## Locating a target density for NiAs2 (Pnnm) by varying the strain along [010] under uniaxial stress

Calculations with VASP, using PBEsol, are employed to determine the strain along [010] under uniaxial stress at which the density of NiAs2 (Pnnm) equals 7.131 g/cm³ to within 0.007 g/cm³. Calculations are, however, available only at 0, +1.2, +2.4 and +3.6 %, so the answer must be drawn from these settings alone.

A first calculation at +1.2 % produces 7.175 g/cm³. Because stretching a crystal usually lowers its density, a value that is too high indicates which side of the range to explore. The next run, at +3.6 %, yields 7.086 g/cm³. A linear estimate from the last two points places the target near +2.4 %, so the next run is at +2.4 %, the closest setting available. It gives 7.130 g/cm³. This falls within the tolerance, and the search concludes after three runs.